For BaS2 (C2/c), we want a band gap of 1.300 eV (within 0.008 eV) and ask which shear strain between [100] and [010] gives it. Calculations with PBE in SIESTA 5.4.2 were used to find out. Only the settings 0, +2.25, +4.5 and +6.75 % were possible for the runs.

We started at +2.25 % and got 1.351 eV. This is too high, and one run cannot tell us which way to go, so we tried +6.75 % next. It gives 1.277 eV. A straight line through the last two runs reaches the target at about +5.4 %. The nearest setting we can use is +4.5 %, and it gives 1.317 eV. We could not find a setting that hits 1.300 eV within the tolerance. It sits between the results of the neighbouring settings +4.5 % and +6.75 %. Of these, +4.5 % comes closest with 1.317 eV. Drawing a straight line between them suggests the target would be reached at about +5.5 %.

Below is a table of all the runs mentioned above, kept in the order in which they were run.

```
strain (%)	band gap (eV)
2.25	1.351
6.75	1.277
4.5	1.317
```